### Finding the pressure that gives a target density for SrZrAl2O6 (I-42m)

Question: at what pressure does the density of SrZrAl2O6 (I-42m) reach 5.491 g/cm³, within 0.010 g/cm³? I answered this with MACE-MPA-0 calculations in MACE. Only 0, 2.5, 5 and 10 GPa can be run, and nothing in between.

The initial calculation at 0 GPa gives 5.218 g/cm³. The last value is too low, and pressure raises the density. The next setting is therefore 2.5 GPa, with a result of 5.289 g/cm³. Fitting a line through the last two results puts the target near 9.6 GPa. I ran the nearest setting, 10 GPa: 5.484 g/cm³. The target was 5.491 g/cm³, and this result is within the tolerance, which ends the search.